The biaxial strain in the (0001) plane at which WTeSe (P-3m1) attains a prescribed band gap

The question is at which biaxial strain in the (0001) plane the band gap of WTeSe (P-3m1) reaches 0.568 eV, within 0.004 eV. It is answered by calculations with rev-vdW-DF2 in VASP. At settings other than -1, 0, +1 and +2 %, no runs could be done.

The calculation at 0 % serves as a starting point and gives 0.618 eV.
The value lies above the target. To establish the direction of change, a further run is made at -1 %, which yields 0.650 eV.
A straight line through the last two runs reaches the target at about +1.6 %. The nearest available setting is +2 %, which gives 0.569 eV.
The deviation from the target is now within the tolerance, and the search is concluded.